### Solution: choosing the pressure that gives CaZrO3 (cubic perovskite) its wanted mean nearest-neighbour distance

For CaZrO3 (cubic perovskite), find the pressure at which the mean nearest-neighbour distance comes to 2.227 Å within 0.001 Å. Each run is a calculation with rigid-ion Morse in LAMMPS. Runs can be done only at 0, 1.5, 3 and 6 GPa.

The first run, at 0 GPa, gives 2.233 Å. Here the value is too high. It is known that pressure usually brings the atoms closer together, so 1.5 GPa is chosen next. The run gives 2.227 Å. This is within the tolerance, so the search ends here.